**Adjusting pressure to reach a target lattice parameter c in Ti2CN (R-3m)**

The aim of this series is to determine at which pressure the lattice parameter c of Ti2CN (R-3m) reaches 14.63 Å, within 0.01 Å. Calculations with GFN1-xTB in tblite 0.8.0 are used to answer this. Calculations can be carried out only at the following settings: 0, 2.5, 5, 7.5 and 10 GPa.

The initial run was made at 0 GPa and produced 14.68 Å. Because pressure usually shortens the lattice parameters, a value that is too high indicates which side of the range to pursue. The run at 2.5 GPa was chosen on that basis and yields 14.63 Å. The result is within the tolerance, so no further runs are required.